The pressure required for a chosen minimum direct gap in MgZn5S6 (Cm)

The problem is to find the pressure at which the minimum direct gap of MgZn5S6 (Cm) reaches 4.439 eV, within 0.020 eV. Calculations with PBE0@PBE in GPAW 26.7.0 are used to answer it. The geometries were not optimized anew: they had been relaxed beforehand with PBE. Calculations are available only at the following settings: 0, 2, 4, 6 and 8 GPa.

Starting at 0 GPa, we obtain 4.056 eV.

The first run was placed at one end of the range of settings, and its result came out too low. Only settings on one side are left to try, so the search moves to 4 GPa, which gives 4.326 eV.

A linear estimate from the last two results places the target near 5.7 GPa. We therefore run at 6 GPa, the nearest setting available, and obtain 4.441 eV.

This lies within the tolerance of the target, and the search ends here after three runs.